Among 12 crystals of space group Fm-3m that contain oxygen, we look for one with an effective electron mass of 0.692 mₑ, within 0.020 mₑ. The effective electron mass is calculated for one candidate at a time with PBEsol in CP2K. These calculations start from structures that had already been relaxed, using r2SCAN rather than the method applied here.

The table below gives the minimum direct gap for each candidate, taken from earlier calculations.

| candidate | minimum direct gap (eV) |
|---|---|
| Sr2LiReO6 | 1.9 |
| ZrTiPb2O6 | 2.3 |
| MgSn2TeO6 | 2.1 |
| BaZr2PbO6 | 3.2 |
| HfTiPb2O6 | 2.4 |
| Sr2MgTeO6 | 2.5 |
| LiRePb2O6 | 1.5 |
| BaSrZr2O6 | 3.1 |
| Sr2ZrPbO6 | 2.8 |
| K2WSnO6 | 2.8 |
| MgPb2TeO6 | 2.5 |
| TiSnPb2O6 | 2.5 |

The choice of candidates is guided by what earlier results show for crystals of space group Fm-3m that contain oxygen: a larger minimum direct gap usually comes with a smaller effective electron mass. For Sr2MgTeO6, tried first, the effective electron mass is 0.358 mₑ. The result is below the target. Turning to a crystal with a smaller minimum direct gap, we pick LiRePb2O6 (1.5 eV) and get 0.677 mₑ. This is close enough to the target of 0.692 mₑ, so this crystal is the one the search was looking for, found after two runs.